### Searching films with (10-10) faces for a given ionisation energy

Which of these 10 films with (10-10) faces reaches an ionisation energy of 5.8 eV, within 0.1 eV? Candidates are calculated singly with LDA in CP2K. A separate method, PBE, was used to relax the structures first. Start from band gap, known for each candidate from earlier calculations.

| candidate | crystal structure | film | band gap (eV) |
|---|---|---|---|
| Sc2InN3(10-10) | P-3m1 | 8.4 Å | 0.3 |
| Si(10-10) | P6_3/mmc | 10.0 Å, H-capped | 0.8 |
| BP(10-10) | wurtzite | 5.5 Å | 1.0 |
| Ga6Sb3AsP2(10-10) | P31m | 12.5 Å | 0.5 |
| GaN(10-10) | wurtzite | 5.6 Å | 1.8 |
| Mg6Te2SeS3(10-10) | P31m | 19.2 Å | 2.0 |
| Sc2AlN3(10-10) | P-3m1 | 13.4 Å | 0.8 |
| Al5InN6(10-10) | P31m | 9.6 Å | 2.4 |
| Na3Sb(10-10) | P6_3/mmc | 4.6 Å | 0.4 |
| TiSiC2(10-10) | P6_3mc | 11.2 Å | 0.5 |

Use the trend found earlier for films with (10-10) faces: a larger band gap mostly means a higher ionisation energy.

1. Candidate 1 is Si(10-10), which gives 4.5 eV.
2. This is too low, so a crystal with a larger band gap comes next: GaN(10-10), with a band gap of 1.8 eV. It gives 6.1 eV.
3. Since the value is too high, BP(10-10) follows, its band gap being smaller at 1.0 eV. It yields 5.8 eV.

This is the crystal sought, found after three runs.